Adjusting pressure to reach a set density for SrRuO3 (cubic perovskite)

Calculations with PET-OMat-S in UPET are used to find the pressure at which the density of SrRuO3 (cubic perovskite) equals 6.52 g/cm³ to within 0.02 g/cm³. Only 0, 3, 6 and 12 GPa are available as settings for the runs.

A first run at 0 GPa gives a value of 6.28 g/cm³.

The result so far is too low, and pressure raises the density. On that basis the search continues with 6 GPa, which returns 6.52 g/cm³. This agrees with the target within tolerance, which ends the search.